Among 10 crystals of three elements, we look for a formation energy of -1.251 eV/atom within 0.050 eV/atom, computing each candidate with SevenNet-l3i5 in SevenNet 0.13.0. We take the mean nearest-neighbour distance of each candidate from earlier calculations and collect it in the table below.

| candidate | structure | mean nearest-neighbour distance (Å) |
|---|---|---|
| Ti3InO6 | R3 | 2.00 |
| Pb2SeS | P4/nmm | 3.00 |
| VMnN2 | R-3m | 2.05 |
| VMoN2 | P-6m2 | 2.08 |
| Al2BiP | R-3m | 2.68 |
| FeCoNi | Imm2 | 2.46 |
| Mg4GeC | P4/mmm | 2.50 |
| CoNiMo2 | Pmmm | 2.58 |
| YAl3N4 | P-43m | 1.99 |
| RbCuSe | half-Heusler | 3.04 |

Among crystals of three elements, a larger mean nearest-neighbour distance mostly goes with a higher formation energy, according to earlier results. We use this to pick the next candidate.

1. We start with VMnN2. The calculation gives -0.693 eV/atom.
2. This is too high, so we take a crystal with a smaller mean nearest-neighbour distance next: YAl3N4, whose mean nearest-neighbour distance is 1.99 Å. It gives -1.242 eV/atom.

That is within the tolerance, so the search has found its crystal.